Among 13 crystals of two elements, find one with a mean nearest-neighbour distance of 2.8128 Å (tolerance 0.0400 Å). Calculations: PBEsol in Quantum ESPRESSO, one candidate per run. For all candidates the mean atomic mass is known already:

```
candidate           mean atomic mass (u)
CoH3 (ReO3 type)                      15
NiAg (WC type)                        83
Ti7V (P-6m2)                          48
NiAu3 (Cu3Au type)                   162
FeSe2 (Pnnm)                          71
Rb2S (Pnma)                           68
AlN (P6_3/mmc)                        20
CoSb (NiAs type)                      90
HgSe2 (Pa-3)                         120
SnO2 (P6_322)                         50
CdCl2 (Pnnm)                          61
CoIr (R-3m)                          126
Be2Fe (P6_3/mmc)                      25
```

The choice uses a trend from earlier results for crystals of two elements: where the mean atomic mass is higher, the mean nearest-neighbour distance is mostly larger too.

Starting with HgSe2: 2.5219 Å.

Too low. A higher mean atomic mass should help, so the next candidate is NiAu3, with a mean atomic mass of 162 u. It gives 2.7907 Å.

This crystal fits, so the search stops.